**Candidates from crystals of space group Cm for a required effective hole mass**

Candidates: 11 crystals of space group Cm. Wanted: an effective hole mass of 0.51 mₑ, allowing 0.03 mₑ. Each is calculated in turn with LAK in VASP. Before these runs the structures were relaxed with a different method, r2SCAN.

The candidates and their band gaps, known from earlier runs:

| candidate | band gap (eV) |
|---|---|
| AlIn5As6 | 0.87 |
| Al5InP6 | 2.15 |
| ZrSi2Ge4SnO16 | 3.17 |
| ZrSnPb2Se6 | 1.25 |
| Mg6Te4SeS | 0.96 |
| Al2B3P2N3 | 1.38 |
| AlGa2BP4 | 1.50 |
| MgCd4HgS6 | 1.81 |
| Y3Sc4N7 | 0.68 |
| ZrTi2Pb3O9 | 2.76 |
| MgZnSe2 | 3.04 |

For crystals of space group Cm, a larger band gap has mostly gone with a larger effective hole mass in earlier results. This guides the choice here.

Began with ZrTi2Pb3O9 and got 0.60 mₑ. Since the last result is too high, tried MgCd4HgS6 (a smaller band gap, 1.81 eV) and got 0.51 mₑ. This crystal meets the target of 0.51 mₑ. Search ended after two runs.